For Si (P6_3/mmc), the aim is a mean nearest-neighbour distance of 2.333 Å, within 0.002 Å, and the biaxial strain in the (0001) plane needed for it is sought through calculations with PBEsol in SIESTA. Runs could be performed at -2.25, -1.5, -0.75 and 0 % and at no other settings.

Starting at -1.5 %, the value obtained is 2.338 Å. The value so far was too high. Since stretching a crystal usually moves its atoms apart, the next run moved to -2.25 %, which gave 2.327 Å. Between -2.25 % and -1.5 %, which are neighbours among the available settings, the target of 2.333 Å is crossed, yet both results miss the tolerance. Of these, -1.5 % comes closest at 2.338 Å. Linear interpolation places the target near -1.84 %.